Finding the biaxial strain in the (010) plane at which Al4SbAsP2 (Pmm2) reaches a chosen maximum zone-centre phonon frequency without LO shift

For Al4SbAsP2 (Pmm2), the question is what biaxial strain in the (010) plane gives a maximum zone-centre phonon frequency without LO shift of 416 cm⁻¹, within 1 cm⁻¹. Runs at different settings were calculated in tblite with GFN1-xTB. No settings other than -3, -2, -1 and 0 % can be used in the calculations.

Starting at 0 %, the calculated value is 409 cm⁻¹. Since the first result was too low and it came from the setting at the very end of the range, the search had to move in the only direction left. This led to -2 %, which gave 422 cm⁻¹. A straight line through the last two runs reaches the target at about -1.1 %. The nearest setting available is -1 %, which gives 415 cm⁻¹. With this value inside the tolerance, the search is finished.